I look among 11 crystals of space group Cmc2_1 for one with a minimum optical phonon frequency of 97.60 cm⁻¹, within 8.00 cm⁻¹. Each candidate is calculated separately with r2SCAN in the unnamed plane-wave code. Before starting, I list the mean nearest-neighbour distance of the candidates, which earlier calculations have already provided.

```
candidate  mean nearest-neighbour distance (Å)
MgZn2S3                                  2.352
MoP2                                     2.268
Ti2N2O                                   1.847
Mg2SbN3                                  2.006
Mg2AsN3                                  1.875
Mg2PN3                                   1.780
MgZn2O3                                  1.967
CdHg2SeS2                                2.570
Li2GeO3                                  1.802
Al3BN4                                   1.731
ScTaO4                                   1.951
```

For crystals of space group Cmc2_1, a larger mean nearest-neighbour distance has mostly gone with a lower minimum optical phonon frequency in earlier results, and this guides my choice.

The first candidate is Mg2PN3, and its minimum optical phonon frequency comes out as 241.42 cm⁻¹. Too high. The next candidate should have a larger mean nearest-neighbour distance, so I pick MoP2 (2.268 Å), which gives 216.72 cm⁻¹. The result is above the target. I therefore choose CdHg2SeS2, with a larger mean nearest-neighbour distance of 2.570 Å, and get 23.04 cm⁻¹. Since the value is too low, I move to MgZn2S3, whose mean nearest-neighbour distance is smaller at 2.352 Å. The result is 64.96 cm⁻¹. At this point I have to report that the search found nothing. From the rule I followed and the results collected, the mean nearest-neighbour distance of the wanted crystal should lie between 2.268 Å and 2.352 Å. No candidate still on my list has a mean nearest-neighbour distance in that range. For comparison, the closest result was MgZn2S3's, 64.96 cm⁻¹.